Using PBEsol in VASP 6.6.1, candidates from 11 crystals of space group C222 are calculated in turn to find a minimum direct gap of 3.76 eV, within 0.10 eV.

Earlier calculations give the mean nearest-neighbour distance of every candidate:

| candidate | mean nearest-neighbour distance (Å) |
|---|---|
| Zr2HfSiO8 | 1.913 |
| MgZn5O6 | 1.971 |
| Ti2SiO6 | 1.708 |
| Ti2GeO6 | 1.770 |
| Zn3Te2S | 2.452 |
| SnC2O6 | 1.442 |
| Zn2CdTe3 | 2.690 |
| Al3AsP2 | 2.387 |
| ZrHf2O6 | 1.939 |
| Al2GaN3 | 1.903 |
| Ti2SnO6 | 1.818 |

The choice follows earlier results for crystals of space group C222: those with a larger mean nearest-neighbour distance mostly have a smaller minimum direct gap.

Starting with Al2GaN3: 3.20 eV. Since the value is too low, Ti2GeO6 is tried next for its smaller mean nearest-neighbour distance of 1.770 Å. It gives 3.75 eV. That matches the target of 3.76 eV within the tolerance. Search done after two runs.